The task: find the share of Cl replaced by Br at which KCl (rock salt) has a volume per atom of 31.049 Å³, within 0.200 Å³. We use r2SCAN in the unnamed plane-wave code for each run. Pick from 0, 25, 50, 75 and 100 %. Those are the only settings we can run.

At 25 %, the first run gives 32.483 Å³. Too high. We do not yet know which way the setting should move. A second run at 0 % gives 31.158 Å³. That is within the tolerance, so the search stops here.